The question here is at which strain along [001] under uniaxial stress the volume per atom of MgZn2SnO4 (P-42m) reaches 13.433 Å³, within 0.004 Å³. I answer it with calculations using PBEsol in VASP 6.6.1. The calculations can be set up at -1.6, -0.8, 0, +0.8 and +1.6 %, and at no other settings.

Starting at 0 %, the calculation gives 13.454 Å³. So far the result is too high. It is known that stretching a crystal usually gives it more volume. That points to −1.6 % as the next setting, and it gives 13.413 Å³. A straight line through the last two runs reaches the target at about −0.82 %. The nearest available setting is −0.8 %, which gives 13.434 Å³. The result is within the tolerance, so no further runs are needed. The search took three runs in total.